Reaching a set lattice parameter a in HfSn3O8 (P-42m) by changing the pressure

Target: a lattice parameter a of 5.0134 Å for HfSn3O8 (P-42m), with a tolerance of 0.0020 Å. We vary the pressure and calculate each case with r2SCAN in the unnamed code. The available runs are at 0, 2, 4 and 6 GPa only.

We start at 0 GPa and get 5.0365 Å.

So far the result is too high. The physics helps here: pressure usually shortens the lattice parameters. Following that, we run 4 GPa and obtain 5.0122 Å.

That lands within the tolerance around the target 5.0134 Å, and we stop.